**Biaxial strain in the (001) plane and the volume per atom of SiGe (Iba2)**

The target is a volume per atom of 20.1 Å³ for SiGe (Iba2), within 0.1 Å³. To find the biaxial strain in the (001) plane that gives it, runs with MACE-MPA-0 in MACE were made. At present, runs can be set up at 0, +1.2, +2.4 and +3.6 % only.

With the first setting, 0 %, the value is 19.8 Å³. Because stretching a crystal usually gives it more volume, a value that is too low calls for a move toward +1.2 %. The run there gives 20.1 Å³. Since the result falls within the tolerance of the target, the search ends.